The aim is to find, among 12 crystals of space group P-3m1 that contain antimony, a crystal whose mean nearest-neighbour distance is 2.7324 Å to within 0.0300 Å. Candidates are calculated one after another using LDA in SIESTA. The candidates and their mean atomic mass, which is already known, are given below.

```json
[
  {"candidate": "CaZn2Sb2", "mean atomic mass (u)": 82.9},
  {"candidate": "Mg3Sb2", "mean atomic mass (u)": 63.3},
  {"candidate": "BaMg2Sb2", "mean atomic mass (u)": 85.9},
  {"candidate": "Ge2Sb2O5", "mean atomic mass (u)": 52.1},
  {"candidate": "GeBi2Sb2Te7", "mean atomic mass (u)": 135.6},
  {"candidate": "CaMg2Sb2", "mean atomic mass (u)": 66.4},
  {"candidate": "BSbN2", "mean atomic mass (u)": 40.1},
  {"candidate": "HfCrSb2", "mean atomic mass (u)": 118.5},
  {"candidate": "BSbAs2", "mean atomic mass (u)": 70.6},
  {"candidate": "Bi2SbTe3", "mean atomic mass (u)": 153.8},
  {"candidate": "AlBSb2", "mean atomic mass (u)": 70.3},
  {"candidate": "Sb3Se2S", "mean atomic mass (u)": 92.5}
]
```

For crystals of space group P-3m1 that contain antimony, previous results indicate that the mean nearest-neighbour distance is mostly larger where the mean atomic mass is higher. The choice of candidates is guided accordingly.

The first result, for GeBi2Sb2Te7, is 3.0350 Å. Since the value exceeds the target, the next candidate has a lower mean atomic mass. This is HfCrSb2 (118.5 u), which yields 2.7231 Å. The search concludes with HfCrSb2, which gives 2.7231 Å. In all, two runs were made.